This section describes a search among 14 crystals that contain iron for one whose net spin moment per atom equals 0.81 μB, within 0.07 μB. Each candidate is calculated individually with PBEsol in VASP. The geometries were taken from an earlier relaxation carried out with PBE. The table below lists the previously calculated density of states near the Fermi level for each of the candidates.

\begin{tabular}{lrr}
\hline
candidate & structure & DOS within 0.2 eV of the Fermi level (states/eV per atom) \\
\hline
Fe3CoNiPd & Amm2 & 0.890 \\
BeFeNi2 & P4/mmm & 0.544 \\
La2TiFeO6 & P4/mmm & 0.319 \\
MgFeSn2H6 & Amm2 & 0.278 \\
V3Fe3Sn2 & P-6m2 & 0.826 \\
Fe3Co & Cmmm & 0.745 \\
La2CrFeO6 & Fm-3m & 0.571 \\
Fe3Mo3GeSn & Pm & 0.682 \\
Fe3CoNi2 & Pmmm & 0.899 \\
MnFe3 & P2/m & 1.076 \\
Fe2Ni5Pt3 & P4/mmm & 1.162 \\
Sr2ZrFeO6 & Fm-3m & 0.360 \\
Fe3W3Sn2 & P-6m2 & 0.516 \\
Fe2CoNi & Cmcm & 0.904 \\
\hline
\end{tabular}

Previous calculations on crystals that contain iron show a tendency for the net spin moment per atom to be larger when the density of states near the Fermi level is higher. This tendency informs the choice of the next candidate.

The first calculation is carried out for Sr2ZrFeO6 and yields a net spin moment per atom of 0.20 μB.

As the result is too low, a candidate with a higher density of states near the Fermi level is taken next. For La2CrFeO6 (0.571 states/eV per atom), the calculation gives 0.73 μB.

The value lies below the target. The search therefore moves to Fe3Mo3GeSn, whose density of states near the Fermi level of 0.682 states/eV per atom is higher, and obtains 0.81 μB.

With 0.81 μB, Fe3Mo3GeSn satisfies the target, and no further candidates need to be calculated.